Using VASP 6.6.1 with PBEsol, we search for the pressure giving Co (hcp) a product of resistivity and mean free path of 6.051 ×10⁻¹⁶ Ω m², within 0.010 ×10⁻¹⁶ Ω m². The available settings are 0, 2.5, 5, 7.5 and 10 GPa, and runs are limited to these.

First, at 2.5 GPa: 6.007 ×10⁻¹⁶ Ω m². Since the result falls short and a single run cannot show the direction, we probe 5 GPa. The result is 5.960 ×10⁻¹⁶ Ω m². Next, a linear estimate: about 0.2 GPa. The nearest available setting is 0 GPa, and it gives 6.051 ×10⁻¹⁶ Ω m². The target of 6.051 ×10⁻¹⁶ Ω m² is thus met within the tolerance after three runs.